**Search over biaxial strain in the (001) plane for a wanted band gap of SiGeN2O (Cm)**

It was to be found at which biaxial strain in the (001) plane the band gap of SiGeN2O (Cm) comes to 3.080 eV, within 0.030 eV. For this, calculations were run with PBE in SIESTA 5.4.2. Runs can only be carried out at the following settings: -1.5, 0, +1.5 and +3 %.

The first run, at +3 %, gave 2.889 eV.

Since the first run already used an extreme setting and its value came out too low, the search could only continue in one direction. The next run was made at +1.5 %, which gave 3.079 eV.

This agrees with the target of 3.080 eV within the tolerance. In total, two runs were made.